Task: find the share of Sr replaced by Mg at which the bulk modulus of SrO (rock salt) reaches 94.93 GPa, within 2.00 GPa. Calculations use rigid-ion Morse in LAMMPS 22 Jul 2025. The search is confined to 0, 25, 50 and 75 %, since runs are possible at these settings only.

At 25 %, the first calculation yields 83.59 GPa. Since the value is too low and one run does not show the trend, the next run is at 75 %. Result: 117.71 GPa. A straight line through the last two runs reaches the target at about 42 %. The nearest available setting, 50 %, gives 95.52 GPa. This agrees with the target within tolerance, which ends the search.